**A search over zirconium vacancies for a set defect formation energy**

The task is to find, among 17 zirconium vacancies, a crystal whose defect formation energy is 3.1 eV. A deviation of 0.6 eV is allowed. The calculations use PET-OMat-S in UPET, one crystal after another.

We already know the outward shift of the neighbours of every candidate from earlier calculations. The values are as follows.

```
candidate,crystal structure,defect,mean outward shift of neighbours (Å)
Zr2Ta5C7,C2/m,"Zr vacancy, cell of 27 atoms",0.01
Zr6CN5,Cmmm,"Zr vacancy (site 3 of 4), cell of 23 atoms",0.08
ZrHf3C2N2,I4/mmm,"Zr vacancy, cell of 31 atoms",0.08
Zr3HfO8,I-42m,"Zr vacancy (site 2 of 2), cell of 23 atoms",0.17
ZrTa2C3,P-3m1,"Zr vacancy, cell of 23 atoms",0.04
ZrSeO,P4/nmm,"Zr vacancy, cell of 23 atoms",0.21
Zr3InN2,P6_3/mmc,"Zr vacancy (3-fold site), cell of 35 atoms",0.10
Zr3NbN4,I4/mmm,"Zr vacancy (site 2 of 3), cell of 31 atoms",0.04
Zr2CS,P6_3/mmc,"Zr vacancy, cell of 31 atoms",0.11
Zr2HfGeS8,P-42m,"Zr vacancy, cell of 23 atoms",0.09
ZrHf2MoPb2,Immm,"Zr vacancy, cell of 35 atoms",-0.08
ZrV,CsCl type,"Zr vacancy, cell of 31 atoms",-0.02
ZrHf9,P-6m2,"Zr vacancy, cell of 39 atoms",-0.02
Zr3Si3N8,R3,"Zr vacancy, cell of 27 atoms",0.05
ZrTiO4,Pnc2,"Zr vacancy, cell of 23 atoms",0.16
Zr6Ga2Pt,P-62m,"Zr vacancy (14-fold site), cell of 26 atoms",-0.20
ZrTaC2,C2/m,"Zr vacancy, cell of 31 atoms",0.04
```

For zirconium vacancies, earlier results link the two properties: a larger outward shift of the neighbours mostly comes with a higher defect formation energy. This tells us which candidate to try. For the Zr vacancy in Zr2CS, the first candidate, we get 4.2 eV. This is too high. So we pick a crystal with a smaller outward shift of the neighbours: the Zr vacancy in Zr2HfGeS8, with 0.09 Å. It gives 7.2 eV. The value for the Zr vacancy in Zr2HfGeS8 went away from the target. The outward shift of the neighbours is clearly not the only factor. The search continues. We are too high. A crystal with a smaller outward shift of the neighbours should help. The Zr vacancy in Zr2Ta5C7 has 0.01 Å and gives 5.1 eV. A straight line through the last two results puts the target at an outward shift of the neighbours of about -0.07 Å. Of the crystals left, the Zr vacancy in ZrHf2MoPb2 comes nearest, with -0.08 Å. It gives 2.1 eV. Too low. We move to a larger outward shift of the neighbours and choose the Zr vacancy in ZrV (-0.02 Å). This gives 2.6 eV. This crystal meets the target of 3.1 eV. We stop after five runs.